The goal here is to find, among 8 crystals that contain gallium, one with an effective hole mass of 0.505 mₑ, within 0.020 mₑ. Candidates were calculated one after another with GLLB-SC in GPAW. The geometries used here come from an earlier relaxation with HSE06, not with the method that produced the tabulated values.

Earlier calculations give the following values of minimum direct gap for the candidates.

| candidate | structure | minimum direct gap (eV) |
|---|---|---|
| Al3GaP4 | Amm2 | 2.7 |
| GaN | zinc blende | 3.0 |
| GaInP2 | P3m1 | 1.2 |
| GaCd2CuS4 | I-42m | 2.0 |
| GaAgO2 | R-3m | 2.8 |
| GaBAsP | R3m | 1.6 |
| GaCuTe2 | I-42d | 0.9 |
| AgGaS2 | P3m1 | 2.1 |

Earlier results for crystals that contain gallium show that those with a larger minimum direct gap mostly have a larger effective hole mass. This guides the choice of the next candidate.

Starting with GaCuTe2, the calculated effective hole mass is 0.166 mₑ. The value falls short, which points to a crystal with a larger minimum direct gap. Next is GaCd2CuS4 (2.0 eV), giving 0.833 mₑ. The last two results, joined by a straight line, suggest a minimum direct gap of about 1.5 eV. The nearest candidate still available is GaBAsP at 1.6 eV. It gives 0.227 mₑ. Result: none. Judging by the results so far and the search rule, the minimum direct gap of the wanted crystal should be between 1.6 eV and 2.0 eV. No candidate left to try has a minimum direct gap in that range. The best result, 0.227 mₑ, belongs to GaBAsP.